Goal: a volume per atom of 20.900 Å³ (within 0.040 Å³) for CsHgF3 (cubic perovskite), reached by changing the biaxial strain in the (001) plane. Calculations were done with PBE in ABINIT 10.8.3. Runs were only possible at -1, 0, +1 and +2 %.

At 0 %, the first calculation gave 20.405 Å³. Because stretching a crystal usually gives it more volume and the last result was too low, the next setting followed directly: +2 %. Its run gave 20.897 Å³. The value was within the tolerance, so we stopped after two runs.